### Search over strain along [001] under uniaxial stress for a target volume per atom of Si (diamond)

Runs with PBE in ABINIT 10.8.3 were carried out on Si (diamond) to find the strain along [001] under uniaxial stress that gives a volume per atom of 20.32 Å³, within 0.03 Å³. The choice of setting is confined to -3, -1.5, 0, +1.5 and +3 %, as runs cannot be performed anywhere else.

A first run was made at 0 %, giving 20.45 Å³. It is known that stretching a crystal usually gives it more volume. As the current value is too high, -3 % is chosen for the next run, and a value of 20.17 Å³ is obtained. A linear estimate from the last two runs places the target near -1.4 %. The closest available setting is -1.5 %, where 20.31 Å³ was obtained. The value is accepted, since it falls within the tolerance of the target. The search ends after three runs.